Screening of crystals that contain indium for a specified minimum direct gap

The question is which of 14 crystals that contain indium has a minimum direct gap of 2.53 eV, within 0.09 eV. The minimum direct gap is calculated with SCAN in GPAW, one candidate at a time. The underlying structures are those obtained from an earlier relaxation with PBE.

The following table lists the candidates with their previously known mean atomic masses.

```
candidate   structure  mean atomic mass (u)
AlInAsP          Pmm2                    62
GaIn2N3         I-4m2                    57
Ga4InAs5         Imm2                    77
AlGaInP3         P3m1                    51
AlInO3           R-3c                    38
InTlBrCl         P4mm                   109
GaInAsP          P3m1                    73
InP              R-3m                    73
In3Cu5O4           Pm                    61
GaInP2           P3m1                    62
YScAlInO6          R3                    37
AlGaIn2P4       P-42m                    56
Al2GaInSb4         Pm                    91
Ga2InAs2P        P3m1                    73
```

The choice was guided by earlier results for crystals that contain indium, in which a higher mean atomic mass usually accompanied a smaller minimum direct gap.

Starting with GaIn2N3, the calculation gives a minimum direct gap of 0.15 eV.

This is too low, so a crystal with a lower mean atomic mass is taken next: YScAlInO6, with a mean atomic mass of 37 u. It gives 4.42 eV.

According to a linear estimate, the target corresponds to a mean atomic mass of about 46 u. The candidate closest to this among those left is AlGaInP3 (51 u), with a result of 1.36 eV.

A linear estimate from the two latest results places the target near a mean atomic mass of 46 u. The nearest remaining crystal is AlInO3 (38 u), which yields 2.51 eV.

Its result meets the target of 2.53 eV within the tolerance, which identifies it as the crystal sought.